Target: a volume per atom of 12.22 Å³, within 0.40 Å³, among 10 crystals of space group R-3c. Candidates are computed in turn with HSE06 in VASP. The mean atomic mass of each candidate is already known:

| candidate | mean atomic mass (u) |
|---|---|
| SrSnO3 | 51 |
| LaScO3 | 46 |
| AlBiO3 | 57 |
| LaAlS3 | 52 |
| Ga2O3 | 37 |
| LaGaO3 | 51 |
| Al2O3 | 20 |
| In2O3 | 56 |
| SrHfO3 | 63 |
| LaAlSe3 | 81 |

Earlier results for crystals of space group R-3c show that a higher mean atomic mass mostly goes with a larger volume per atom, which guides the choice.

Starting with Al2O3, the calculated volume per atom is 8.47 Å³. Since the result falls short of the target, the next candidate is chosen with a higher mean atomic mass. This is LaScO3, with a mean atomic mass of 46 u, and its calculation yields 13.28 Å³. A straight line through the last two results puts the target at a mean atomic mass of about 40 u. Of those left, Ga2O3 comes nearest (37 u) and gives 9.67 Å³. Outcome: none. By the search rule and the results so far, the mean atomic mass should lie between 37 u and 46 u. No remaining candidate has a mean atomic mass in that interval. The nearest value came from LaScO3 (13.28 Å³).